For MgAl2O4 (spinel), the share of Al replaced by Ga required to bring the Poisson's ratio to 0.2906, within 0.0010, was established by a series of PBEsol calculations with VASP 6.6.1. No runs are possible at settings other than 0, 25, 50, 75 and 100 %.

The first calculation, performed at 75 %, yielded 0.3012. The value was too high. To establish the direction of the change, a further run was carried out at 50 %, which gave 0.2936. A further step in the same direction was taken to 25 %, because the previous one had fallen short. This gave 0.2870. The target of 0.2906 falls between the results obtained with 25 % and 50 %, which are neighbouring settings, yet neither result lies within the tolerance. The nearer value, 0.2936, corresponds to 50 %. An estimate of approximately 39 % is obtained by linear interpolation.